Calculations with PBEsol, run in VASP, can tell us at which pressure the volume per atom of ZrPtSi4 (Amm2) comes to 14.2 Å³, within a tolerance of 0.1 Å³. It helps to keep in mind that the calculations cover just 0, 3, 6 and 12 GPa, and nothing beyond these settings.

The search opens at 0 GPa, with a result of 15.2 Å³. With the current result too high, physics offers a clear hint: pressure lowers the volume per atom. Following that hint, the search moves to 6 GPa, which gives 14.6 Å³.

A straight line through the last two runs reaches the target at about 10.0 GPa. The nearest available setting is 12 GPa, which gives 14.1 Å³. The target of 14.2 Å³ has now been reached closely enough, and the search finishes after three runs.